# Iodine-doped crystals that contain selenium screened by maximum gap near the Fermi level

The question was which of 11 iodine-doped crystals that contain selenium had a maximum gap near the Fermi level of 0.65 eV, within 0.06 eV. It was answered by r2SCAN+rVV10 calculations in the unnamed code, one candidate after another.

Values of the distance to the site's neighbours were available from earlier calculations for all candidates. They are collected in the table below.

\begin{tabular}{lrrr}
\hline
candidate & crystal structure & defect & mean distance to neighbours (Å) \\
\hline
Ag3SeNO3 & R3c & I-doped, cell of 32 atoms & 1.9253 \\
Mo3TeSeS4 & Cm & I-doped, cell of 45 atoms & 2.7285 \\
W2TeSe3 & P3m1 & I-doped, cell of 24 atoms & 2.7700 \\
Zn3Al2Se6 & R3 & I-doped, cell of 44 atoms & 2.9136 \\
Ge4TeSe2S & Pm & I-doped, cell of 32 atoms & 3.0131 \\
Pb3SeS2 & I4/mmm & I-doped, cell of 30 atoms & 3.2562 \\
Ge4TeSeS2 & Pm & I-doped, cell of 32 atoms & 2.9964 \\
Ge4SnTe4Se & R3m & I-doped, cell of 30 atoms & 3.0746 \\
CuBSe2 & I-42d & I-doped, cell of 32 atoms & 2.4535 \\
HfCu2Se3 & C2/m & I-doped, cell of 24 atoms & 2.9368 \\
MgCdSe2 & P3m1 & I-doped, cell of 36 atoms & 2.9914 \\
\hline
\end{tabular}

In earlier results for iodine-doped crystals that contain selenium, those with a larger distance to the site's neighbours mostly had a smaller maximum gap near the Fermi level, and this trend guided the search.

1. The first calculation, for I-doped W2TeSe3, gave a maximum gap near the Fermi level of 0.75 eV.
2. The result was above the target, and the next candidate was chosen with a larger distance to the site's neighbours. This was I-doped Zn3Al2Se6 (2.9136 Å), which gave 2.43 eV.
3. I-doped Zn3Al2Se6 did not follow the rule of thumb, and its result lay further from the target. The distance to the site's neighbours was thus not all that counted, and the search went on. Being too high, this pointed to a crystal with a larger distance to the site's neighbours. The choice was I-doped Pb3SeS2, with 3.2562 Å, and it gave 0.65 eV.

With this, the crystal matching 0.65 eV had been found, after three runs.